The task was to set the biaxial strain in the (10-10) plane so that NaLiNb2O6 (R3) had a volume per atom of 11.46 Å³, within 0.02 Å³. Calculations with PET-OMAD-S in UPET 0.3.1 answered it. Runs were possible only at -1, -0.5, 0, +0.5 and +1 %.

The first run was at 0 %. It gave 11.39 Å³.

So far the result was too low. It is known that stretching a crystal usually gives it more volume. That pointed to +1 % as the next setting. The run gave 11.55 Å³.

A straight line through the last two runs reached the target at about +0.44 %. The nearest available setting was +0.5 %. It gave 11.47 Å³.

This lay within the tolerance of the target, so we stopped.